### Target bulk modulus within crystals of three elements

Looking for a bulk modulus of 75.8 GPa within 5.0 GPa among 16 crystals of three elements, calculating one candidate at a time with PET-MAD-S 1.6+D3(BJ) in UPET.

Earlier calculations give the volume per atom for all candidates, collected in this table.

| candidate | volume per atom (Å³) |
|---|---|
| Al3Ga5Te8 (P3m1) | 30.516 |
| Ga6InAs7 (R3m) | 23.239 |
| KAgTe (P4/nmm) | 29.319 |
| InB7N8 (Cm) | 11.589 |
| Hg3SeS2 (P3m1) | 26.846 |
| AlGa4Sb5 (R3m) | 28.548 |
| SnSeS (P3m1) | 24.387 |
| Sc4GaN5 (I4/mmm) | 10.824 |
| TaNbBi2 (Imm2) | 22.506 |
| Cd2SeS (P-4m2) | 26.607 |
| MgZnSe2 (P3m1) | 24.113 |
| Zn2TeSe (P3m1) | 25.162 |
| Mo3Se2S4 (Cm) | 18.762 |
| MgZn3S4 (P3m1) | 20.036 |
| PtSnS4 (C2/m) | 20.832 |
| ScB7N8 (Cm) | 9.370 |

In earlier results for crystals of three elements, those with a larger volume per atom mostly showed a lower bulk modulus. So we lean on the volume per atom when choosing.

PtSnS4 goes first and gives 45.0 GPa.

Too low, so we chose Mo3Se2S4, with a smaller volume per atom of 18.762 Å³. It gives 45.6 GPa.

That falls short. Trying a smaller volume per atom with Sc4GaN5 (10.824 Å³) gives 209.0 GPa.

Too high, so we chose InB7N8, with a larger volume per atom of 11.589 Å³. It gives 73.0 GPa.

So this crystal is the one the search was after. Done after four runs.